We search among 14 films that contain nickel for one with a density of states near the Fermi level of 1.037 states/eV per atom within 0.050 states/eV per atom, computing one candidate at a time with PBEsol in Quantum ESPRESSO.

Before the search starts, we list the mean nearest-neighbour distance of each candidate from earlier calculations.

\begin{tabular}{lrrr}
\hline
candidate & crystal structure & film & mean nearest-neighbour distance (Å) \\
\hline
NiPt(110) & P4/mmm & 11.4 Å & 2.5701 \\
NiRuGe2(010) & Pmc2\_1 & 12.3 Å & 2.3720 \\
CoNiSi2(110) & P4/mmm & 9.8 Å & 2.3382 \\
NiPdGe2(100) & Pmn2\_1 & 5.2 Å & 2.3532 \\
Ni2Au3(111) & – & 12 Å, Ni at the surface & 2.6469 \\
Ni3Pd2(100) & – & 7 Å, Pd at the surface & 2.4815 \\
Ni2Pd(11-20) & P-3m1 & 6.5 Å & 2.4053 \\
NiB(100) & Cmcm & 7.2 Å & 1.8895 \\
NiSi2(111) & fluorite & 15.6 Å & 2.3171 \\
Li4NiPdAs4(100) & C2/m & 18.9 Å & 2.5150 \\
NbNi3(100) & I4/mmm & 5.4 Å & 2.4739 \\
NiGe(100) & Pnma & 10.6 Å & 2.3420 \\
Ni3Cu2(110) & I4/mmm & 5.2 Å & 2.4271 \\
Co2NiCu3(11-20) & – & 7 Å, Ni at the surface & 2.3741 \\
\hline
\end{tabular}

Among films that contain nickel, a larger mean nearest-neighbour distance mostly goes with a higher density of states near the Fermi level, according to earlier results. We use this to pick the next candidate. Candidate one is NbNi3(100), which yields 1.165 states/eV per atom. The result lies above the target. We move to a smaller mean nearest-neighbour distance and choose Ni3Cu2(110) (2.4271 Å), which yields 1.492 states/eV per atom. Against the rule of thumb, Ni3Cu2(110) takes us further from the target, so the mean nearest-neighbour distance alone does not decide. The search goes on. To lower the result, we pick NiSi2(111), whose mean nearest-neighbour distance is smaller at 2.3171 Å. The calculation gives 0.328 states/eV per atom. A straight line through the two latest results points to a mean nearest-neighbour distance near 2.3841 Å. Of the candidates left, Co2NiCu3(11-20) (2.3741 Å) fits best. It gives 1.024 states/eV per atom. For Co2NiCu3(11-20) the value is 1.024 states/eV per atom, close enough to 1.037 states/eV per atom. The search takes four runs.